**Exercise: screening crystals that contain oxygen for a chosen minimum direct gap**

Among 10 crystals that contain oxygen, which one has a minimum direct gap of 1.2 eV, within 0.2 eV? I find out with PBE+D3 calculations in CP2K, one crystal at a time. Earlier calculations give the mean nearest-neighbour distance for each candidate, as listed here.

```
candidate          mean nearest-neighbour distance (Å)
Ba2In2HgO6 (R-3m)                               2.1647
MgZnO2 (R3m)                                    1.9932
GaPO4 (P3_121)                                  1.6016
Cd4B3SbO10 (Cm)                                 1.6681
GeO2 (I4_1/amd)                                 1.8871
SiO2 (P3_121)                                   1.6264
LiAs2HO6 (R32)                                  1.6963
MgZnO2 (P4/mmm)                                 2.1400
LuPO4 (I4_1/amd)                                1.6759
KLiSO (P3m1)                                    2.0934
```

I choose the candidates using a trend from earlier results: among crystals that contain oxygen, the minimum direct gap is mostly smaller where the mean nearest-neighbour distance is larger. The first candidate is GaPO4, and its minimum direct gap comes out as 4.4 eV. The result is above the target. I therefore choose GeO2 (I4_1/amd), with a larger mean nearest-neighbour distance of 1.8871 Å, and get 2.3 eV. I draw a straight line through the last two points and read off a mean nearest-neighbour distance of about 2.0366 Å. Among those left, MgZnO2 (R3m) (1.9932 Å) is nearest, and I get 1.6 eV. From a linear estimate through the last two results, I expect the target near a mean nearest-neighbour distance of 2.0538 Å. The closest remaining candidate is KLiSO, at 2.0934 Å. It yields 0.5 eV. After four runs, I have not found the crystal I am looking for. The results so far and the rule that guided the search put its mean nearest-neighbour distance between 1.9932 Å and 2.0934 Å, but none of the candidates I have not yet tried falls in that range. The closest result was for MgZnO2 (R3m), at 1.6 eV.